Among 9 crystals of space group I4/mcm, one with a formation energy of −0.764 eV/atom within 0.100 eV/atom is sought. The calculations use PBE+U in VASP, one candidate at a time.

Below, each candidate is listed with its known mean atomic mass.

\begin{tabular}{lr}
\hline
candidate & mean atomic mass (u) \\
\hline
Gd3In4Si & 119.89 \\
SrLa2CoO5 & 56.04 \\
Sr3NiO4F & 44.95 \\
Ba3VO4F & 60.66 \\
Gd3Hg4Ge & 168.34 \\
BaGd2FeSe5 & 100.28 \\
SrPr2MnO5 & 56.04 \\
Ca3VO4F & 28.24 \\
SrEu2BiSb4 & 135.94 \\
\hline
\end{tabular}

For crystals of space group I4/mcm, earlier results indicate that formation energy is mostly higher where mean atomic mass is higher. The search uses this to pick candidates.

A first calculation on Ca3VO4F yields −3.137 eV/atom. The value lies below the target. A candidate with a higher mean atomic mass is needed. Gd3In4Si, at 119.89 u, gives −0.469 eV/atom. Joining the last two results by a straight line gives a mean atomic mass of about 109.76 u. BaGd2FeSe5, with 100.28 u, is nearest among those left and yields −1.761 eV/atom. After three runs, the search has not found the wanted crystal. The results so far, together with the rule that guided the search, place its mean atomic mass between 100.28 u and 119.89 u, yet none of the untried candidates falls in that range. The closest result came from Gd3In4Si, with −0.469 eV/atom.